Among crystals that contain vanadium: a crystal with a specified bulk modulus

Calculations with SevenNet-l3i5 in SevenNet are run on one candidate at a time to find which of 14 crystals that contain vanadium has a bulk modulus of 142.53 GPa, within 5.00 GPa.

Below is the formation energy of each candidate, taken from earlier calculations.

\begin{tabular}{lr}
\hline
candidate & formation energy (eV/atom) \\
\hline
V2N (I4\_1/amd) & -0.920 \\
Ta2VSi6 (Fmmm) & -0.394 \\
NbVW2 (C2/m) & -0.054 \\
HfTiVN3 (P-3m1) & -1.502 \\
V4Co4Si3Ge (P-43m) & -0.396 \\
HfVN2 (P-6m2) & -1.314 \\
HfTiNbVSi8 (Amm2) & -0.501 \\
HfTi3VN5 (R3m) & -1.597 \\
Ti2VSi6 (Fmmm) & -0.419 \\
VNi2Pd3Si3 (Amm2) & -0.545 \\
Ti2VWSi4 (Pmm2) & -0.413 \\
V3Mn3Sn2 (Amm2) & -0.049 \\
Ti3V3Al2C4 (P3m1) & -0.690 \\
VTl2CS (P-6m2) & 0.196 \\
\hline
\end{tabular}

Earlier results suggest that, within crystals that contain vanadium, the bulk modulus is mostly lower where the formation energy is higher. This informs the next choice. Starting with Ti2VWSi4, the calculated bulk modulus is 168.79 GPa. That is too high. The next candidate has a higher formation energy: NbVW2 (-0.054 eV/atom), which gives 251.80 GPa. NbVW2 runs against the expected trend and moves away from the target. Other factors besides the formation energy play a part. The search continues. As the value is above the target, VTl2CS is chosen next for its higher formation energy of 0.196 eV/atom. It yields 78.99 GPa. A straight line through the last two results puts the target at a formation energy of about 0.104 eV/atom. Of those left, V3Mn3Sn2 comes nearest (-0.049 eV/atom) and gives 143.81 GPa. This crystal is the one sought, and the search ends.